Task: among 9 crystals of space group P-3m1 that contain oxygen, find one with an elastic constant C11 of 184.0 GPa, within 7.0 GPa. Method: MACE-MPA-0. Program: MACE 0.3.16. One candidate per run.

The formation energy of every candidate is known from earlier calculations:

```
candidate  formation energy (eV/atom)
Ti2NbO6                        -2.781
Zr2NbO6                        -3.117
YScTi2O6                       -3.303
YbLuAl2O6                      -3.177
Ga2InBiO6                      -1.733
AlAu2BiO4                      -1.212
Hf2NbO6                        -3.268
ScGaCu2O4                      -1.967
ZnCu2SiO4                      -1.201
```

Earlier results for crystals of space group P-3m1 that contain oxygen show a trend. Those with a higher formation energy mostly have a lower elastic constant C11. This guides the choice of candidates.

The first candidate, Hf2NbO6, gives 414.0 GPa. Above the target. Next candidate: ZnCu2SiO4, with a higher formation energy of -1.201 eV/atom. Result: 188.6 GPa. It matches 184.0 GPa within the tolerance. The search ends with this crystal.